# Screening elemental crystals for a given shear modulus

Problem: which of 12 elemental crystals has a shear modulus of 65 GPa within 2 GPa? The shear modulus is calculated one candidate at a time with PET-MAD-S 1.6 in UPET. For each candidate, the mean nearest-neighbour distance is available from earlier calculations. The values are these:

| candidate | structure | mean nearest-neighbour distance (Å) |
|---|---|---|
| Ag | P6_3/mmc | 2.9085 |
| Al | P6_3/mmc | 2.8199 |
| Zr | fcc | 3.2208 |
| Sb | R-3m | 2.9155 |
| Pd | hcp | 2.7538 |
| Sn | P6_3/mmc | 2.8459 |
| Si | Ia-3 | 2.3245 |
| W | bcc | 2.7458 |
| As | Pm-3m | 2.7125 |
| Ge | Ia-3 | 2.4329 |
| Mg | bcc | 3.0800 |
| Cs | bcc | 5.3454 |

The choice is guided by earlier results for elemental crystals, in which a larger mean nearest-neighbour distance was mostly accompanied by a lower shear modulus. The first candidate is Mg, with a shear modulus of 17 GPa. The value is below the target, which calls for a smaller mean nearest-neighbour distance. Ge, at 2.4329 Å, gives 41 GPa. Too low. Next: Si, with a smaller mean nearest-neighbour distance (2.3245 Å). Result: 64 GPa. This crystal is the one sought, and the search ends after three runs.